Density of MgScS2I (I-4m2) as a function of biaxial strain in the (001) plane

The search determines the biaxial strain in the (001) plane at which the density of MgScS2I (I-4m2) reaches 3.347 g/cm³ to within 0.005 g/cm³, using PBEsol calculations in Quantum ESPRESSO. Values exist only at -1.5, -0.75, 0, +0.75 and +1.5 %, with no intermediate settings.

Initially, at −0.75 %, the value is 3.322 g/cm³. It is known that stretching a crystal usually lowers its density. As the value obtained so far is too low, −1.5 % is chosen next and yields 3.347 g/cm³. As this lies within the tolerance, no further runs are needed. The search took two runs.